Finding the biaxial strain in the (0001) plane that gives Ga2O3 (R-3c) a chosen mean nearest-neighbour distance

For Ga2O3 (R-3c), which biaxial strain in the (0001) plane gives a mean nearest-neighbour distance of 1.9450 Å, to within 0.0020 Å? Calculations with PET-OMat-S, run in UPET 0.3.1, will tell us. Calculations can only be run at the following settings: -2, -1, 0, +1 and +2 %.

A first run at 0 % yields 1.9539 Å. Our value is too high. It is known that stretching a crystal usually moves its atoms apart, so the search continues with -1 %. This gives 1.9438 Å.

The target of 1.9450 Å is met within the tolerance, and the search ends here. By interpolation between the runs, the setting for exactly 1.9450 Å is about -0.88 %.